Calculations at the PBEsol level in VASP 6.6.1 were used to locate the biaxial strain in the (100) plane at which Mg3CoF8 (Cmmm) attains a density of 3.618 g/cm³, to within 0.008 g/cm³. Runs can be carried out only at -1, 0, +1 and +2 %, with no intermediate settings.

A first calculation at 0 % gives a value of 3.560 g/cm³.

It is known that stretching a crystal usually lowers its density. As the value reached so far is too low, the search moves to the side this points to, where −1 % gives 3.616 g/cm³.

With this result inside the tolerance, the search stops, having taken two runs in total.